The search covers 8 films with (11-20) faces that contain oxygen, looking for an electron affinity of 4.49 eV give or take 0.08 eV. Each candidate is calculated in turn, with AM05 in SIESTA 5.4.2. Relaxation of the structures was done first, with PBEsol.

Values of band gap for the candidates come from earlier calculations and are given below.

| candidate | crystal structure | film | band gap (eV) |
|---|---|---|---|
| CdSnO3(11-20) | R-3 | 11.0 Å | 1.11 |
| CdAs2O6(11-20) | P-31m | 4.9 Å | 2.25 |
| Li2TaNbO6(11-20) | R-3 | 5.2 Å | 3.29 |
| NbCuO3(11-20) | R-3c | 7.7 Å | 0.97 |
| InAgGe2O6(11-20) | R-3 | 10.4 Å | 1.27 |
| InGaZnO4(11-20) | R3m | 6.6 Å | 1.72 |
| Al2O3(11-20) | R3m | 4.5 Å | 2.87 |
| LuYO3(11-20) | P6_3/mmc | 5.5 Å | 2.61 |

In earlier results for films with (11-20) faces that contain oxygen, the electron affinity was mostly smaller where the band gap was larger. This rule, limited to films with (11-20) faces that contain oxygen, informs the selection.

CdSnO3(11-20) is calculated first and gives 5.62 eV.

Above the target, so the search moves to a larger band gap. InGaZnO4(11-20), with 1.72 eV, gives 4.50 eV.

This is the crystal that was looked for, so the search ends here.